Finding a desired surface energy among films that contain indium

Target: a surface energy of 0.60 J/m², within 0.05 J/m². Candidates: 15 films that contain indium. Method: r2SCAN in VASP 6.6.1, one candidate per run. Known values of mean nearest-neighbour distance from earlier calculations:

```
candidate,crystal structure,film,mean nearest-neighbour distance (Å)
La2InNi2(100),P4/mbm,11.3 Å,2.6919
InAlN2(11-20),P3m1,5.0 Å,1.9288
InN(110),zinc blende,5.4 Å,2.0918
GaInP2(11-20),R3m,8.0 Å,2.3855
GaIn2Sb2As(010),Imm2,5.7 Å,2.8098
AlGa2InP4(010),Cm,9.8 Å,2.3579
ScInN2(010),Pmmn,9.2 Å,2.2479
In5Sb3P2(100),Imm2,4.4 Å,2.5919
ScInO3(0001),R-3,4.8 Å,2.0147
Ga2InAs3(010),Cmc2_1,7.1 Å,2.4436
Sc3AlInN5(010),Imm2,4.5 Å,2.1373
InAs(001),Pa-3,3.8 Å,2.5938
InCl(100),Cmcm,4.3 Å,2.8212
InCuTe2(110),I-42d,6.7 Å,2.5862
Ga3In2As5(010),Cm,8.2 Å,2.4771
```

In earlier results for films that contain indium, a lower surface energy mostly comes with a larger mean nearest-neighbour distance. Candidates are chosen with this in mind.

For AlGa2InP4(010), the first candidate, the surface energy is 0.76 J/m².

Since the value is too high, we try Ga2InAs3(010). Its mean nearest-neighbour distance of 2.4436 Å is larger. The result is 0.55 J/m².

The result is close enough to 0.60 J/m², so this is the crystal looked for.